For B2PN (P3m1), the share of P replaced by As is varied until the lattice parameter c reaches 4.980 Å, within 0.008 Å. Each value comes from LDA in VASP. Only the settings 0, 33.3, 66.7 and 100 % are available for runs.

The search begins at 0 %, with a result of 4.828 Å. 66.7 % is tried next and gives 4.932 Å. It was the only direction left, because the first run used an extreme setting and its value was too low. A linear estimate from the last two points puts the target near 97 %. We run at 100 %, the closest setting, and get 4.981 Å. This matches the target of 4.980 Å within tolerance. The search stops after three runs.